Target: a volume per atom of 28.20 Å³ for GaIn5Sb5P (Cm), give or take 0.30 Å³. The setting to find is the share of Sb replaced by As. Calculations are done with PBE in VASP. The available settings are 0, 20, 60, 80 and 100 %. There are no runs at any other setting.

Starting point: 20 %, which gives 32.37 Å³. 0 % next, since the result is too high and a single run shows no direction. It gives 33.56 Å³.

Wrong direction. We go to 60 %, on the other side, and get 30.16 Å³. A linear estimate from the last two runs gives about 95 %. The closest available setting is 100 %, and it gives 28.07 Å³. That is within the tolerance, so the search stops here.

The table below repeats each run from the text above, in chronological order.

```
share replaced (%)	volume per atom (Å³)
20	32.37
0	33.56
60	30.16
100	28.07
```